Runs with HSE06@PBE in GPAW search for the pressure that brings the minimum direct gap of AlAsO3 (R3m) to 5.65 eV, within 0.01 eV. The crystal structures were relaxed beforehand with PBE. The available settings are 0, 1.5, 3, 4.5 and 6 GPa, and nothing in between can be run.

A first calculation at 0 GPa returns 5.77 eV. Already at an end of the range, the first run gave a value that is too high. That leaves settings on one side only. Next is 1.5 GPa, which gives 5.74 eV.

Drawing a straight line through the last two results puts the target at about 6.0 GPa. The run at 6 GPa, the nearest setting, gives 5.65 eV. That is within the tolerance of the target, so the search ends.